The aim was to find the biaxial strain in the (0001) plane that brings the density of MgGeN2 (R3m) to 4.25 g/cm³, within a tolerance of 0.01 g/cm³, on the basis of PBEsol calculations carried out in VASP. Runs can be carried out only at -0.75, 0, +0.75 and +1.5 %, with no intermediate settings.

The search starts at −0.75 % with a result of 4.39 g/cm³. With the current value too high, the choice of the next setting follows from the fact that stretching a crystal usually lowers its density. Accordingly, +0.75 % is calculated next and yields 4.28 g/cm³.

A straight line through the last two runs reaches the target at about +1.16 %. The nearest available setting is +1.5 %, which gives 4.23 g/cm³. The search ends without a setting inside the tolerance. The neighbouring settings +0.75 % and +1.5 % give results on either side of 4.25 g/cm³, and of these, +1.5 % is the closer, with 4.23 g/cm³. Linear interpolation between the two gives about +1.20 % for the target.